The question addressed is at which thickness of a film with (110) faces the electron affinity of HgS (zinc blende) reaches 3.995 eV, within 0.050 eV. This is answered by HSE06 calculations in VASP. The structures used here had been relaxed beforehand with r2SCAN. Only the settings 4.2, 8.3, 12.5 and 16.7 Å are available for the runs.

A first run was made at 12.5 Å, giving 4.856 eV. As the value is too high and the direction could not yet be judged, a second run was carried out at 8.3 Å. A value of 4.566 eV was obtained. The direction of the last step was correct, but it did not go far enough. At 4.2 Å, further on, 4.019 eV was obtained. As the target is reached within the tolerance, the search is stopped. Three runs were made in all.